**Target band gap among crystals of space group I-4m2**

Using AM05 in Quantum ESPRESSO, I calculate the band gap of 11 crystals of space group I-4m2 one at a time until one gives 1.41 eV within 0.10 eV.

The volume per atom of each candidate is known from earlier calculations and is listed below.

```
candidate,volume per atom (Å³)
B3PN2,7.58
YV2BiO8,13.82
In3Sb2As,32.65
In2BP3,20.18
ZnCd2Te3,32.54
CaZn2O3,13.42
MgZn2O3,11.89
ScTaO4,13.16
In3AsP2,26.44
TaAlO4,11.56
YTaO4,14.66
```

I chose candidates with this in mind: among crystals of space group I-4m2, earlier results show that the band gap is mostly smaller where the volume per atom is larger.

Starting with ScTaO4, I obtain a band gap of 2.71 eV.

That is too high, so I take a crystal with a larger volume per atom next: In3AsP2, with 26.44 Å³. It gives 0.21 eV.

A linear estimate from the last two results points to a volume per atom near 20.07 Å³. The closest remaining candidate is In2BP3, at 20.18 Å³, which gives 0.22 eV.

That is too low, so I take a crystal with a smaller volume per atom next: CaZn2O3, with 13.42 Å³. It gives 1.50 eV.

With this result, the search is complete. This is the crystal I was after.